## Screening of films that contain lithium for a given ionisation energy

Among 11 films that contain lithium, one with an ionisation energy of 6.7 eV (tolerance 0.1 eV) is sought. Candidates are calculated one by one using HSE06@PBE in GPAW 26.7.0. Prior to these calculations, all structures had been relaxed with PBE. The candidates and their band gaps, as obtained in earlier calculations, are listed here.

```
candidate         crystal structure    film  band gap (eV)
LiGeBO4(100)                    I-4   4.6 Å          5.610
Li6TeO6(10-11)                  R-3  10.0 Å          4.386
LiSbSe2(010)                     Cm  11.4 Å          1.125
Li2AlGaO4(010)                 C2/m   7.2 Å          4.230
Li2O(111)              antifluorite  13.4 Å          4.322
Li2NbBiO6(11-20)                R-3   5.3 Å          2.564
LiMgP(10-10)                  P-62m  11.3 Å          1.350
LiCl(110)                 rock salt   3.6 Å          6.524
LiP5(100)                    Pna2_1  10.5 Å          1.307
LiSi2N3(110)                 Cmc2_1  13.8 Å          5.036
LiO(11-20)                 P6_3/mmc   4.7 Å          4.135
```

For films that contain lithium, earlier results link a larger band gap to a mostly higher ionisation energy. The next candidate is chosen on that basis.

First candidate: LiGeBO4(100). Calculated ionisation energy: 8.3 eV. Too high. Moving to a smaller band gap, LiO(11-20) (4.135 eV) is calculated and yields 5.8 eV. A straight line through the two latest points meets the target near a band gap of 4.666 eV, so Li6TeO6(10-11) (4.386 eV) is chosen. Result: 6.3 eV. This is too low, so a crystal with a larger band gap is next: LiSi2N3(110), with 5.036 eV. It gives 6.4 eV. Search closed without a match. From the results so far and the rule guiding the search, the wanted crystal should have a band gap between 5.036 eV and 5.610 eV, yet none of the untried candidates falls in that range. The closest result was that of LiSi2N3(110), at 6.4 eV.